# Finding the biaxial strain in the (001) plane at which CuW (P4/mmm) reaches a target mean nearest-neighbour distance

The mean nearest-neighbour distance of CuW (P4/mmm) depends on the biaxial strain in the (001) plane. Using PBE in Quantum ESPRESSO, we search for the setting that brings it to 2.59 Å, within 0.01 Å. Only the settings -3, -2, -1 and 0 % can be used in the calculations.

The first run, at -1 %, gives 2.62 Å. It is known that stretching a crystal usually moves its atoms apart. With the present value too high, the search therefore continues with -2 %, and the result is 2.59 Å. The result falls within the tolerance, and the search stops after two runs.